**Searching among crystals of space group I4mm for a given Debye temperature**

The problem is to find which of 11 crystals of space group I4mm has a Debye temperature of 853.63 K, within 20.00 K. The Debye temperature is calculated with PBEsol in VASP 6.6.1, for one candidate at a time. The table below gives the mean atomic mass of every candidate, which is known beforehand.

```
candidate     mean atomic mass (u)
BaSr2CaSb2O                   87.5
CrAlMo                        58.3
ScAlGaN3                      30.6
TiTaWC3                       74.8
BaSr3Sb2O                     94.2
AlFeMo                        59.6
LaGa3Pt                      108.6
Nb2V2Si4As3P                  54.6
YZnPt                        116.5
Hf2NbC2N                      81.3
Al3CuRu                       49.1
```

The choice is guided by a tendency seen in earlier results for crystals of space group I4mm: a higher mean atomic mass mostly goes with a lower Debye temperature.

1. The first candidate is Al3CuRu. Its Debye temperature comes out as 510.43 K.
2. The result falls short of the target. We therefore turn to ScAlGaN3, whose mean atomic mass is lower at 30.6 u, and obtain 842.60 K.

The result matches the target of 853.63 K within the tolerance, so this is the crystal we were looking for.